Crystals of space group Imm2 that contain carbon: a search on formation energy

There are 10 crystals of space group Imm2 that contain carbon to choose from. We want one whose formation energy is -0.9446 eV/atom, to within 0.0600 eV/atom. The formation energy is calculated for each candidate in turn, with GPAW at the r2SCAN level.

Earlier calculations give the volume per atom of each candidate. The table below lists them.

| candidate | volume per atom (Å³) |
|---|---|
| Hf2SiC | 14.64 |
| Si2C | 12.98 |
| Hf2Ti2NbC5 | 11.35 |
| Si2Ge2SnC | 19.13 |
| Ge3C | 17.03 |
| Hf2TiTaNbC5 | 11.51 |
| Hf2Ti3C2N3 | 10.76 |
| Nb2CN | 11.14 |
| GeSn5C4 | 18.02 |
| ZrSi2Ge2C | 19.40 |

We pick candidates using earlier results for crystals of space group Imm2 that contain carbon. In that group, volumes per atom and formation energies mostly rise together.

1. We start with Si2C. The result is 0.0808 eV/atom.
2. The result is above the target. The next candidate should have a smaller volume per atom. We take Hf2Ti3C2N3, whose volume per atom is 10.76 Å³, and get -1.5699 eV/atom.
3. A straight line through the last two results puts the target at a volume per atom of about 11.60 Å³. Of the remaining candidates, Hf2TiTaNbC5 comes nearest (11.51 Å³). It gives -0.9722 eV/atom.

This is the crystal the search was after. It took three runs to find it.